To find the biaxial strain in the (001) plane that gives ZrHfO4 (P-4m2) a density of 8.40 g/cm³ within 0.01 g/cm³, I ran PBE calculations in CP2K 2026.2. We can only run the calculations at -2.25, -1.5, -0.75 and 0 %.

The first setting is 0 %. The result is 8.12 g/cm³.

The value so far is too low. Since stretching a crystal usually lowers its density, the next run was -1.5 %, which gave 8.31 g/cm³.

From a straight line through the last two points, the target falls at about -2.21 %. At -2.25 %, the nearest setting, the result is 8.40 g/cm³.

This lies within the tolerance of the target, which ends the search.